## Finding the thickness of a film with (110) faces that gives YPO4 (I4_1/amd) the minimum direct gap we want

At what thickness of a film with (110) faces does the minimum direct gap of YPO4 (I4_1/amd) reach 4.63 eV, to within 0.02 eV? In this example we answer that question with LDA calculations in CP2K 2026.2. We are limited to a fixed set of settings here, namely 4.9, 7.3, 9.7 and 12.2 Å, so no other values can be chosen.

At 4.9 Å, the first run comes out at 4.41 eV.

Because the first run was already at an extreme setting and came out too low, only settings in the other direction remain. We therefore move to 7.3 Å, which gives 4.63 eV. That is close enough to the target of 4.63 eV, and we can stop.